Screening films with (001) faces that contain oxygen for a target electron affinity

Among 10 films with (001) faces that contain oxygen, one with an electron affinity of 6.409 eV within 0.100 eV is sought. RPBE calculations in GPAW, one candidate at a time. Crystal structures relaxed with PBEsol before these calculations.

Earlier calculations give the band gap of each candidate:

```
candidate,crystal structure,film,band gap (eV)
TiSiO4(001),P2_1,4.8 Å,0.87
ZrO2(001),P4_2/mnm,9.7 Å,3.87
Ti2SeO3(001),–,"9 Å, Se at the surface",1.60
ZrSO(001),P2_13,11.4 Å,1.90
Ti2SO3(001),–,"9 Å, S at the surface",1.94
GeSnO4(001),P2_1/c,9.8 Å,0.80
MgTa2O6(001),P4_2/mnm,18.4 Å,2.77
HfO2(001),rutile,8.0 Å,3.15
TiO2(001),–,"9 Å, O at the surface",2.56
GeO2(001),Pbcn,4.8 Å,3.57
```

Previous results for films with (001) faces that contain oxygen mostly pair a larger band gap with a smaller electron affinity, and candidates are chosen accordingly.

For MgTa2O6(001), the first candidate, electron affinity is 4.496 eV. Since the target is undershot, the next candidate is TiSiO4(001), whose band gap is smaller at 0.87 eV, and it returns 4.943 eV. Since the result falls short, the next pick has a smaller band gap: GeSnO4(001) at 0.80 eV, yielding 6.410 eV. Match found after three runs: this crystal meets 6.409 eV within tolerance.